Using PBEsol in VASP 6.6.1, I vary the pressure until the lattice parameter b of Ti2SiSnO8 (Pmmm) is 6.30 Å to within 0.01 Å. For this, I am restricted to runs at 0, 4, 8 and 16 GPa.

Run 1 at 0 GPa: 6.45 Å. Result is too high. From physics, pressure usually shortens the lattice parameters. Next I ran 8 GPa, and it gave 6.37 Å. The last two runs, joined by a straight line, point to about 15.0 GPa. The closest I can take is 16 GPa, which gives 6.30 Å. That matches 6.30 Å within tolerance. Done.